**The biaxial strain in the (001) plane that gives Ba2SrTi3O9 (Cmmm) a chosen mean nearest-neighbour distance**

The target is a mean nearest-neighbour distance of 2.1531 Å for Ba2SrTi3O9 (Cmmm), within 0.0030 Å. The setting to vary is biaxial strain in the (001) plane. Each run uses MACE-MPA-0 in MACE. The settings at which a calculation may be performed are restricted to -2, -1, 0, +1 and +2 %.

The first result is 2.1660 Å. It comes from the run at +1 %. So far the result was too high. It is known that stretching a crystal usually moves its atoms apart. That pointed to 0 % as the next setting. The run gave 2.1591 Å. A linear estimate puts the target near −0.9 %. The nearest setting available is −1 %. There the result is 2.1448 Å. Result: no setting fits. The neighbours −1 % and 0 % straddle the target of 2.1531 Å. Both miss it by more than the tolerance. The closer value is 2.1591 Å, for 0 %. A straight line between the two results reaches the target at about −0.4 %.

Below is a summary of all runs. They follow the order in which they were carried out.

```
strain (%)  mean nearest-neighbour distance (Å)
1                                        2.1660
0                                        2.1591
−1                                       2.1448
```